**Which biaxial strain in the (001) plane gives ZrTiO4 (Cmmm) the mean nearest-neighbour distance we want**

Here's the question. At what biaxial strain in the (001) plane does the mean nearest-neighbour distance of ZrTiO4 (Cmmm) reach 1.9928 Å, within 0.0020 Å? We answer it with PBE calculations in VASP 6.6.1. Runs are possible at -2, -1, 0, +1 and +2 %. That's the full list.

We start at +2 %. That gives 2.0258 Å. So far the value is too high. We know that stretching a crystal usually moves its atoms apart. So the next setting is +1 %. It gives 2.0169 Å. A linear estimate from the last two runs says about -1.7 %. Closest available is -2 %. It gives 1.9873 Å. Put a straight line through those two points. The target sits at roughly -1.4 %. We run -1 %, the nearest setting, and get 1.9965 Å. Look at -2 % and -1 %. They are next to each other, and 1.9928 Å lies between their results. But neither is within the tolerance. -1 % is closer, with 1.9965 Å. If we join the two results with a straight line, we reach 1.9928 Å at roughly -1.4 %.

Let's put all the runs in one table, first to last.

| strain (%) | mean nearest-neighbour distance (Å) |
|---|---|
| 2 | 2.0258 |
| 1 | 2.0169 |
| -2 | 1.9873 |
| -1 | 1.9965 |